# The shear modulus of crystals of space group I4/mmm: a search for a target value

The question is this. Which of 13 crystals of space group I4/mmm has a shear modulus of 30.5 GPa, within 3.0 GPa? The shear modulus is calculated for one candidate at a time, with MACE-MPA-0 in MACE 0.3.16.

For each candidate, the volume per atom has already been calculated. We collect these values here.

```
candidate,volume per atom (Å³)
Cs2Rb2Br2O,41.5
Co3Ni,11.0
SmHfSi,23.1
Pb5Se4S,29.7
PrPd2Sb2,23.0
TaMn4Al8,14.0
La2As,28.6
Fe3Ni4Pt,12.0
Co4IrSi10,13.5
Nb2MoCN2,11.2
NbAs2,16.9
Ru2MoSi6,13.2
Ba2Ti2S5O,21.0
```

Earlier results suggest a rule that holds for crystals of space group I4/mmm. Where the volume per atom is larger, the shear modulus is mostly lower. We follow this rule in choosing candidates. The first candidate is TaMn4Al8. Its shear modulus comes out as 74.7 GPa. The value is too high. A larger volume per atom is called for, so La2As comes next (28.6 Å³). The result is 32.1 GPa. The search is complete after two runs. This is the crystal sought.